### Targeting a specified electronic permittivity in BaTiO3 (P4mm) through control of pressure

This search seeks the pressure for which BaTiO3 (P4mm) has an electronic permittivity of 6.341, with a tolerance of 0.020. Each run is a PBEsol calculation performed in Quantum ESPRESSO. Calculations are available only at the following settings: 0, 2, 4 and 8 GPa.

The first run, at 8 GPa, gives 6.519.

The first run lay at the limit of the available settings, and its value is too high. Of the settings left, 4 GPa is taken next. The result is 6.343. This agrees with the target of 6.341 within the tolerance, and the search ends after two runs.